### Which of the crystals of space group Fm-3m that contain oxygen has the wanted volume per atom

Among 10 crystals of space group Fm-3m that contain oxygen, we look for one with a volume per atom of 14.443 Å³, within 0.100 Å³. Each candidate is calculated in turn with SevenNet-0 in SevenNet. Each candidate's mean atomic mass is already available, as listed here.

```
candidate  mean atomic mass (u)
Ba2SrIrO6                    65
LaTaSn2O6                    65
Zn6SnPbO2                    75
Ca2HfSnO6                    47
Ba2ScTaO6                    60
CsRbSb2O6                    56
Li2NbVO6                     25
Ba2InReO6                    67
Ca6ZrO8                      31
BaSrTi2O6                    42
```

Among crystals of space group Fm-3m that contain oxygen, a higher mean atomic mass has mostly gone with a larger volume per atom in earlier results, and the search uses this. Starting with Zn6SnPbO2, we obtain a volume per atom of 16.695 Å³. Too high. The next candidate should have a lower mean atomic mass, so we take CsRbSb2O6 (56 u). Its result is 14.196 Å³. Based on a straight line through the last two values, the target lies at a mean atomic mass of approximately 58 u. The closest candidate not yet calculated is Ba2ScTaO6, at 60 u, and its result is 14.387 Å³. This crystal is therefore the one sought, and the search ends after three runs.